At which share of Ga replaced by Al does the longitudinal speed of sound of GaInSb2 (P3m1) reach 4.136 km/s, within 0.020 km/s? To answer this I ran calculations with r2SCAN in VASP. The calculations can only be carried out at 0, 33.3, 66.7 and 100 %, so the answer is limited to these settings.

I began at 66.7 %, which gave 4.046 km/s. Since the value was too low and the direction was not yet known, I made a second run at 100 %, obtaining 4.136 km/s. As this is within the tolerance, no further runs were needed. The search took two runs in total.